The search looked for a maximum zone-centre phonon frequency without LO shift of 691 cm⁻¹, within 20 cm⁻¹, among 11 crystals of space group P-4m2. Each candidate was calculated in turn in Quantum ESPRESSO 7.5 at the PBEsol level.

Below, each candidate is listed with its mean nearest-neighbour distance, taken from earlier calculations.

```
candidate,mean nearest-neighbour distance (Å)
Li2TaSe2,2.551
ZrHf3O8,2.068
GaBSb2,2.401
Si7Ge,2.359
NaTiCuN2,2.108
In2PN,2.291
In2SbP,2.643
FeCoN2,1.803
In2SbAs,2.700
In2SbN,2.367
Al4Sb3As,2.599
```

The choice of candidates followed earlier results for crystals of space group P-4m2, in which a larger mean nearest-neighbour distance mostly came with a lower maximum zone-centre phonon frequency without LO shift. First, GaBSb2 was taken, giving a maximum zone-centre phonon frequency without LO shift of 513 cm⁻¹. Since the value fell short of the target, the next candidate was ZrHf3O8, with a smaller mean nearest-neighbour distance of 2.068 Å. Its result was 662 cm⁻¹. To raise the value, FeCoN2 was calculated next, its mean nearest-neighbour distance being 1.803 Å and thus smaller. The result was 686 cm⁻¹. The search ended here, since this was the crystal that had been sought.